## Matching a target heat capacity at 300 K within a set of crystals of space group Pa-3

11 crystals of space group Pa-3 are candidates. Goal: heat capacity at 300 K 23.80 J/(K·mol of atoms) within 0.10 J/(K·mol of atoms). The heat capacity at 300 K of each is computed in turn with PET-OMAD-S in UPET.

For each candidate, the volume per atom is already available from earlier calculations. Values are listed below.

| candidate | volume per atom (Å³) |
|---|---|
| FeS2 | 12.6 |
| OsSe2 | 17.4 |
| PtAs2 | 17.9 |
| SnO2 | 11.1 |
| PdSb2 | 22.5 |
| NiP2 | 13.1 |
| RhTe2 | 22.3 |
| PtSb2 | 22.5 |
| RuTe2 | 21.8 |
| NiSe2 | 16.5 |
| PdAs2 | 17.9 |

Guide for the choice: in earlier results on crystals of space group Pa-3, those with a larger volume per atom mostly had a higher heat capacity at 300 K.

1. First candidate: SnO2. Its heat capacity at 300 K is 19.25 J/(K·mol of atoms).
2. That is too low. Next comes a crystal with a larger volume per atom: RuTe2, at 21.8 Å³. It gives 23.85 J/(K·mol of atoms).

This crystal matches the target of 23.80 J/(K·mol of atoms). The search ends after two runs.